## Finding the biaxial strain in the (001) plane that gives Sr2HfTiO6 (Pmm2) a wanted minimum direct gap

The aim is to find the biaxial strain in the (001) plane at which Sr2HfTiO6 (Pmm2) has a minimum direct gap of 2.838 eV, to within 0.050 eV. Runs are made with PBE in CP2K 2026.2. All structures used here come from an earlier relaxation with r2SCAN. Possible runs are restricted to the settings -3, -1.5, 0, +1.5 and +3 %.

A first calculation at 0 % gives 2.736 eV. The result lies below the target. To find the direction, a second point is calculated at -3 %. It gives 3.253 eV.

The target lies between the results at -3 % and 0 %, so the next run is at -1.5 %, between them. It gives 3.003 eV. Result: no setting found. Between -1.5 % and 0 % there is no further setting to try, and the target 2.838 eV lies between their results without either being within the tolerance. Closest: 0 %, 2.736 eV. Estimated crossing by a straight line: about -0.6 %.